# Setting the volume per atom of SnPb2I6 (P3m1) through the biaxial strain in the (0001) plane

Runs with rev-vdW-DF2 in VASP 6.6.1 are to find the biaxial strain in the (0001) plane at which the volume per atom of SnPb2I6 (P3m1) is 43.06 Å³, within 0.09 Å³. The settings are limited to 0, +1.5, +3 and +4.5 %.

Beginning at 0 %: 41.90 Å³. The value is too low. Since stretching a crystal usually gives it more volume, the next setting is +3 %, which gives 43.10 Å³. That meets the target of 43.06 Å³ within tolerance after two runs. Search complete. For exactly 43.06 Å³, interpolation between runs gives about +2.90 %.